Finding a crystal with the wanted volume per atom among crystals that contain molybdenum

This search covers 9 crystals that contain molybdenum. The goal is a volume per atom of 12.21 Å³ within 0.40 Å³, and we calculate candidates one at a time using r2SCAN+rVV10 in the unnamed plane-wave code. The mean atomic mass of each candidate is known beforehand and is shown below.

```
candidate     structure  mean atomic mass (u)
ZrMoSe4           P-6m2                  83.8
TiMo3S8           P-6m2                  49.3
TaWMoS6              Cm                  72.6
AlMo               R-3m                  61.5
MoPbO4           I4_1/a                  61.2
CrMoSi4            C2/m                  43.4
W2Mo2Te5Se2S         Cm                 115.6
Co3Mo3Si2Ge2         Pm                  66.6
TiPdMoS6             Cm                  49.2
```

To pick the next candidate, it helps that in earlier results for crystals that contain molybdenum, those with a higher mean atomic mass mostly had a larger volume per atom. To start, we calculate Co3Mo3Si2Ge2 and get 13.80 Å³. The value lies above the target, and MoPbO4, whose mean atomic mass of 61.2 u is lower, is tried next. The result is 14.69 Å³. With MoPbO4, the result went the wrong way despite the rule of thumb. The mean atomic mass is not the whole story, but we continue. Being too high, this points towards a lower mean atomic mass. The candidate TiPdMoS6, with a mean atomic mass of 49.2 u, gives 18.38 Å³. The step to TiPdMoS6 went against expectations and away from the target. The mean atomic mass alone does not decide the outcome, and we continue from here. Being too high, this points towards a lower mean atomic mass. The candidate CrMoSi4, with a mean atomic mass of 43.4 u, gives 12.48 Å³. With that, the crystal we were after is found, after four runs.